Tuning the lattice parameter a of BN (zinc blende) by varying the share of N replaced by As

Search over share of N replaced by As for BN (zinc blende), target lattice parameter a 4.53 Å within 0.06 Å, using PET-OMAD-S in UPET. Settings other than 0, 25, 50, 75 and 100 % cannot be run.

At 100 % the result is 4.78 Å. With the first run at an end of the range and its value too high, only one direction is left. Running 50 % gives 4.24 Å.

A straight line through the last two results points to about 77 %. 75 % is the nearest setting and gives 4.51 Å. This lies within tolerance. No further runs are needed.